## Tuning the maximum atomic spin moment of TiMnGa2 (Cmmm) by biaxial strain in the (001) plane

This search looks for the biaxial strain in the (001) plane at which TiMnGa2 (Cmmm) has a maximum atomic spin moment of 2.577 μB, within 0.010 μB. Each run uses PBEsol in SIESTA. Runs are available only at 0, +0.75, +1.5 and +2.25 %.

The search starts at 0 %. The result is 2.503 μB. The starting setting was the most extreme one available. Its value fell short of the target. Settings on the far side do not exist, so the search moved the other way. With +0.75 %, the value is 2.556 μB.

The last step went the right way but not far enough. The next run is at +1.5 %. It gives 2.604 μB. The settings +0.75 % and +1.5 % are neighbours. The target of 2.577 μB lies between their results. Neither result is within the tolerance. The closer one is +0.75 %, with 2.556 μB. A straight line between the two results reaches the target at about +1.08 %.